## Determination of the biaxial strain in the (0001) plane required for a target density in Ti3Pt3SiGe2 (P3m1)

For Ti3Pt3SiGe2 (P3m1), the biaxial strain in the (0001) plane required to bring the density to 9.503 g/cm³, within 0.010 g/cm³, was established by a series of PBE calculations with ABINIT. Only the settings -1, -0.5, 0, +0.5 and +1 % could be sampled in the calculations.

At 0 %, a value of 9.440 g/cm³ was obtained. The value obtained so far was too low. Since stretching a crystal usually lowers its density, the search moved to −1 %, which gave 9.558 g/cm³. A straight line through the last two runs reaches the target at about −0.53 %. The nearest available setting, −0.5 %, gave 9.499 g/cm³. This result agrees with the target within the tolerance, so that no further runs were required.